### Selection of crystals of space group Imm2 that contain nitrogen by minimum direct gap

The aim is to identify, among 15 crystals of space group Imm2 that contain nitrogen, a crystal whose minimum direct gap is 2.625 eV within 0.100 eV. Calculations with PBE in GPAW 26.7.0 are performed on one candidate at a time. The atomic positions and cell shapes were taken from earlier relaxations carried out with PBEsol. The candidates and their known values of the mean atomic mass are presented in the following table.

\begin{tabular}{lr}
\hline
candidate & mean atomic mass (u) \\
\hline
ScAlInN3 & 38.1 \\
AlGa2P2N & 40.4 \\
BaSi6N8 & 27.9 \\
SrSi6N8 & 24.5 \\
Si2GeSn3N8 & 42.6 \\
Hf3Sn3N8 & 71.7 \\
YScGaN3 & 40.9 \\
Ge2N2O & 37.9 \\
YScInN3 & 48.5 \\
Zr3Ge3N8 & 43.1 \\
YAlGaN3 & 37.9 \\
CaSi6N8 & 21.4 \\
Al2Ga3N5 & 33.3 \\
Hf3Ge3N8 & 61.8 \\
AlGa2In2N5 & 46.6 \\
\hline
\end{tabular}

Earlier results for crystals of space group Imm2 that contain nitrogen show that those with a higher mean atomic mass mostly have a smaller minimum direct gap, and this tendency guides the choice of candidates. The search begins with AlGa2P2N, for which the calculation gives 0.464 eV. This result is too low, so a crystal with a lower mean atomic mass is taken next: CaSi6N8, whose mean atomic mass is 21.4 u. It gives 3.576 eV. A linear estimate from the last two results puts the target near a mean atomic mass of 27.2 u. Of the candidates still available, BaSi6N8, at 27.9 u, is closest, and its calculation yields 3.672 eV. The result for BaSi6N8 moved away from the target, contrary to the rule of thumb, which shows that the mean atomic mass does not determine the outcome alone. The search continues nonetheless. As the result is too high, ScAlInN3 is chosen next, its mean atomic mass of 38.1 u being higher. It produces 2.103 eV. The last two results, taken along a straight line, suggest a mean atomic mass near 34.7 u. Among those not yet calculated, Al2Ga3N5 comes closest at 33.3 u. Its result is 2.688 eV. This crystal thus satisfies the condition of the search, which ends here.